Search over strain along [0001] under uniaxial stress for a chosen transverse strain of SiGe3 (P-6m2)

The transverse strain of SiGe3 (P-6m2) depends on the strain along [0001] under uniaxial stress, and PBE runs in VASP are used to find where it reaches -0.26 %, within 0.03 %. The workflow accepts -2, -1, +1 and +2 % as settings and no others.

The initial run is made at +1 % and gives -0.13 %. It is known that a crystal that is stretched in one direction usually shrinks across it. As the value so far is too high, +2 % is the appropriate next setting. It yields -0.25 %. With this result inside the tolerance, the workflow finishes after two runs.